**Finding a crystal with a given formation energy among crystals that contain lithium**

The search covers 11 crystals that contain lithium, with the goal of a formation energy of −0.8278 eV/atom within 0.1000 eV/atom. One candidate at a time is calculated with PBE, run in VASP. Earlier calculations provide the mean nearest-neighbour distance for every candidate. These values are collected in the following table.

```
candidate             mean nearest-neighbour distance (Å)
NaLiTa2O4 (P-3m1)                                   2.174
LiCuF2 (P4/mmm)                                     2.059
Na2LiOs2O6 (R-3)                                    2.074
LiYAlSi2 (Imm2)                                     2.648
BaLi2MgP2O8 (P-3)                                   1.754
Li2HgSi2O6 (R-3)                                    1.728
Li2LuMg (Heusler)                                   3.052
LiOsO3 (R-3c)                                       1.926
LiBe2GePb (P4/nmm)                                  2.561
Li2GeS3 (Cc)                                        2.278
SrLi2Ta2Se7 (I4/mmm)                                2.627
```

Among crystals that contain lithium, a larger mean nearest-neighbour distance has mostly gone together with a higher formation energy in earlier results, and the search uses this as a guide.

1. Starting with Li2HgSi2O6, we obtain −1.8530 eV/atom.
2. To raise the value toward the target, we move to a larger mean nearest-neighbour distance with NaLiTa2O4, whose mean nearest-neighbour distance is 2.174 Å. Its result is −2.2971 eV/atom.
3. The calculation for NaLiTa2O4 did not follow the rule of thumb, as its result lies further from the target. The mean nearest-neighbour distance is thus only a rough guide, and the search proceeds. As the result falls short of the target, we turn to a crystal with a larger mean nearest-neighbour distance, namely LiYAlSi2 (2.648 Å), which yields −0.3595 eV/atom.
4. A straight line through the last two results puts the target at a mean nearest-neighbour distance of about 2.533 Å. Of the crystals left, LiBe2GePb comes nearest (2.561 Å), and it gives 0.2003 eV/atom.
5. The result for LiBe2GePb moved away from the target, contrary to the rule of thumb, so the mean nearest-neighbour distance is evidently not all that counts. The search continues. Since the last result is too high, Li2GeS3 is chosen next for its smaller mean nearest-neighbour distance of 2.278 Å. The calculation gives −0.9022 eV/atom.

Its result matches the target of −0.8278 eV/atom within the tolerance, so the search stops after five runs with this crystal.